Finding the pressure for a target volume per atom in Al4C3 (R-3m)

This search concerns Al4C3 (R-3m) and its volume per atom. The target is 10.92 Å³, with a tolerance of 0.05 Å³. The setting to vary is the pressure, and the runs use PET-OMat-S in UPET. The available settings are limited to 0, 4, 8, 12 and 16 GPa.

The first setting tried is 0 GPa. The calculation gives 11.66 Å³. At this point the value is too high. The relevant fact is that pressure lowers the volume per atom. This points to 4 GPa as the next setting. The run gives 11.37 Å³. By a linear estimate, the target lies at about 10.2 GPa. We take the nearest available setting, 12 GPa. The result is 10.90 Å³. The result lies within the tolerance. The search took three runs in total.